This search uses PBEsol in VASP to find the biaxial strain in the (11-20) plane at which Na3Sb (P6_3/mmc) reaches a minimum direct gap of 0.40 eV within 0.02 eV. Keep in mind that the search is limited to the settings -2.4, -1.2, 0, +1.2 and +2.4 %, because runs can only be carried out at these.

At 0 %, the starting point, the calculation yields 0.44 eV.

We are above the target. To learn which way to go, we need a second run, and at −2.4 % it gives 0.51 eV.

Drawing a straight line through the last two results, we expect the target near +1.4 %. We take the closest setting we can, +1.2 %, and get 0.35 eV.

The target of 0.40 eV falls between the results of the neighbouring settings 0 % and +1.2 %. Because neither result is within the tolerance and there is nothing in between to try, the search ends here. The closest result, 0.44 eV, comes from 0 %. A straight-line estimate between the two gives about +0.5 %.